The question is which of 11 crystals of space group P4/mmm has a formation energy of -2.13 eV/atom, within 0.10 eV/atom. The formation energy is calculated with WC in SIESTA 5.4.2, one candidate at a time. The table below lists the mean nearest-neighbour distance of each candidate. These values come from earlier calculations.

```
candidate   mean nearest-neighbour distance (Å)
TiNiSi2                                  2.5751
CsPbBr2Cl                                3.1224
SrCdF4                                   2.3931
Pb4Te2SeS                                3.1339
SrMgF4                                   2.2840
HfNiSi2                                  2.6815
LaSn2Pb                                  3.4017
Sr2HfSnO6                                2.2103
Zr3TiN4                                  2.1928
ZrNiSi2                                  2.6970
Cs2CuSbBr6                               2.8801
```

For crystals of space group P4/mmm, earlier data link mean nearest-neighbour distance and formation energy. A larger mean nearest-neighbour distance mostly comes with a higher formation energy. The search follows this link.

1. First, CsPbBr2Cl is calculated. It gives -1.58 eV/atom.
2. The last result is too high. A smaller mean nearest-neighbour distance should help, so Cs2CuSbBr6 (2.8801 Å) is calculated. It gives -1.25 eV/atom.
3. The result for Cs2CuSbBr6 moved away from the target, against the rule of thumb. So the mean nearest-neighbour distance is not all that counts. The search goes on. Since the last result is too high, the next candidate has a smaller mean nearest-neighbour distance: TiNiSi2, at 2.5751 Å, giving -0.58 eV/atom.
4. This goes against the rule of thumb. TiNiSi2 moved the result away from the target. Factors other than the mean nearest-neighbour distance play a part. With the value too high, Zr3TiN4 follows, with a smaller mean nearest-neighbour distance of 2.1928 Å. It yields -2.12 eV/atom.

Zr3TiN4 gives -2.12 eV/atom, which meets the target.